### Ba3Ti2SnO9 (P4/mmm): pressure required for a target lattice parameter a

Aim: find the pressure at which Ba3Ti2SnO9 (P4/mmm) has a lattice parameter a of 4.082 Å, within 0.005 Å. Calculations with PBE in GPAW. Available settings for the runs: 0, 4, 8 and 12 GPa. No other values can be run.

At 8 GPa the first run gives 4.020 Å. The value is too low. Pressure usually shortens the lattice parameters, so the search moves to 0 GPa, which gives 4.084 Å.

That meets the target 4.082 Å within tolerance. Search stopped after two runs. The interpolated setting for exactly 4.082 Å is about 0.25 GPa.